**Search over strain along [0001] under uniaxial stress for a target uniaxial stress in Te (P3_121)**

Calculations with PET-OMat-S in UPET were run to find the strain along [0001] under uniaxial stress that brought the uniaxial stress of Te (P3_121) to 0.223 GPa within 0.030 GPa. Runs were possible only at -1, -0.5, +0.5 and +1 %.

A first calculation at -1 % returned -0.219 GPa. The last result was too low. The next setting, +0.5 %, was chosen on the side indicated by the fact that more stretching needs more tensile stress. It gave 0.220 GPa. The tolerance was met, and the search ended here.